BP (zinc blende), mean nearest-neighbour distance. Want 1.9602 Å, within 0.0009 Å. Will scan biaxial strain in the (110) plane. PBEsol calculations in Quantum ESPRESSO 7.5. The available settings are -0.75, 0, +0.75 and +1.5 %. Nothing in between can be run.

First run at +0.75 %: 1.9620 Å.

0 % is next, because stretching a crystal usually moves its atoms apart and the value so far is too high. It gives 1.9574 Å.

0 % and +0.75 % are neighbours, and the target of 1.9602 Å falls between their results. Neither is close enough. The search ends without a match. Best is +0.75 %, at 1.9620 Å. Linear interpolation gives about +0.46 % for the target.